**Picking one of the films that contain niobium by its work function**

Among 11 films that contain niobium, we looked for one with a work function of 4.0 eV, within 0.1 eV. The work function was calculated with PBE in the unnamed plane-wave code, candidate by candidate. We started from earlier results. The table gives the mean nearest-neighbour distance for each candidate.

| candidate | crystal structure | film | mean nearest-neighbour distance (Å) |
|---|---|---|---|
| TiNbRu2(110) | P4/mmm | 8.6 Å | 2.632 |
| Zr2NbMoC4(010) | C2/m | 4.8 Å | 2.162 |
| ZrHfNbN3(010) | Imm2 | 4.5 Å | 2.210 |
| HfNbAl6(010) | C2/m | 7.8 Å | 2.691 |
| Ta2NbSi2Ge4(001) | C222 | 6.7 Å | 2.662 |
| NbW2MoSi8(100) | – | 9 Å, Nb at the surface | 2.561 |
| Nb2WCN2(11-20) | P3m1 | 4.4 Å | 2.092 |
| NbMoAs2(10-10) | P-3m1 | 14.4 Å | 2.539 |
| TiNb3N4(11-20) | P-6m2 | 4.4 Å | 2.074 |
| TiNbAlC(11-20) | P6_3mc | 4.6 Å | 2.230 |
| NbRuSb(110) | half-Heusler | 4.4 Å | 2.467 |

Among films that contain niobium, a larger mean nearest-neighbour distance had mostly gone with a larger work function in earlier results. We used this to choose. A first calculation on HfNbAl6(010) gave a work function of 4.2 eV. The result was above the target. We chose NbW2MoSi8(100), whose mean nearest-neighbour distance was smaller at 2.561 Å. It gave 4.0 eV. This was the crystal we were looking for. The search stopped.